The uniaxial strain along z giving BN (wurtzite) a volume per atom of 5.62 Å³ (within 0.01 Å³) is sought. Each run uses LDA in the unnamed plane-wave code. Runs are available only at -3, -2.4, -1.8, -1.2, -0.6 and 0 %.

The first calculation, at 0 %, gives 5.76 Å³. Value so far is too high. Since stretching a crystal usually gives it more volume, the next setting is -0.6 %, which gives 5.72 Å³. Right direction, not far enough. Next at -1.8 %: 5.65 Å³. Estimate by straight line: -2.31 %. Next run at -2.4 %: 5.62 Å³. That meets the tolerance. No further runs needed.